The aim was to find the biaxial strain in the (11-20) plane at which the minimum optical phonon frequency of VGa3O7 (R3m) reached 26 cm⁻¹, within 1 cm⁻¹. Each run was a PBEsol calculation in the unnamed plane-wave code. The settings open to the runs were limited to -1, 0, +1 and +2 %.

The starting point was 0 %, where the value came out as 34 cm⁻¹.

The result lay above the target, and a second point was needed to find the direction. At -1 % the value was 26 cm⁻¹.

That value was close enough to 26 cm⁻¹, and the search stopped there, having taken two runs.